### Matching a wanted maximum zone-centre phonon frequency without LO shift within crystals of the CsCl type

This search looks among 12 crystals of the CsCl type for one whose maximum zone-centre phonon frequency without LO shift is 52.3 cm⁻¹ within 10.0 cm⁻¹, calculating candidates one by one with optB88-vdW in SIESTA 5.4.2.

The mean nearest-neighbour distance of each candidate is known from earlier calculations and is listed in the following table.

| candidate | mean nearest-neighbour distance (Å) |
|---|---|
| AlCo | 2.479 |
| NiMo | 2.592 |
| TiCo | 2.570 |
| AlNi | 2.515 |
| AlPt | 2.694 |
| MgCu | 2.718 |
| ZnAg | 2.745 |
| NbMo | 2.798 |
| AlRu | 2.616 |
| CdCu | 2.761 |
| OsSi | 2.582 |
| TlBr | 3.472 |

For crystals of the CsCl type, earlier results indicate that the maximum zone-centre phonon frequency without LO shift is mostly lower where the mean nearest-neighbour distance is larger, and the search made use of this.

1. Starting with AlPt, the calculated maximum zone-centre phonon frequency without LO shift is 199.8 cm⁻¹.
2. The result is above the target, so TlBr, with a larger mean nearest-neighbour distance of 3.472 Å, is calculated next and gives 49.0 cm⁻¹.

The search thus ends with this crystal as the one that was sought.